# Searching crystals that contain nickel for a given maximum zone-centre phonon frequency without LO shift

The question here is which of 11 crystals that contain nickel has a maximum zone-centre phonon frequency without LO shift of 225.23 cm⁻¹, within 10.00 cm⁻¹. We calculate the maximum zone-centre phonon frequency without LO shift one candidate at a time with MACE-MPA-0 in MACE. The table below lists the mean nearest-neighbour distance for each candidate, taken from earlier calculations.

| candidate | structure | mean nearest-neighbour distance (Å) |
|---|---|---|
| FeNi2 | CdI2 type | 2.5084 |
| HfNi2 | cubic Laves | 2.5923 |
| ErNi4Ag | F-43m | 2.5918 |
| Ni2Cu3 | Immm | 2.5140 |
| La2HfNiO6 | P4/mmm | 2.1416 |
| NbNiSi2Ge2 | F222 | 2.6360 |
| InNiAuSn | P3m1 | 2.6565 |
| Zr2NiPt | P2_1/m | 2.7179 |
| NiCu2Ru | Pmm2 | 2.5471 |
| NiRu2 | C2/m | 2.5569 |
| NiPbBi2O6 | R3 | 2.1652 |

For crystals that contain nickel, earlier results suggest that a larger mean nearest-neighbour distance mostly goes with a lower maximum zone-centre phonon frequency without LO shift. That tells us which candidate to try.

Starting with NiRu2, the maximum zone-centre phonon frequency without LO shift is 210.24 cm⁻¹.

With the value below the target, Ni2Cu3 is tried next for its smaller mean nearest-neighbour distance of 2.5140 Å. The result is 236.74 cm⁻¹.

Linearly, the last two results point to a mean nearest-neighbour distance near 2.5326 Å. The closest candidate still open is NiCu2Ru at 2.5471 Å, which gives 221.37 cm⁻¹.

That settles it: this is the crystal we were looking for, found after three runs.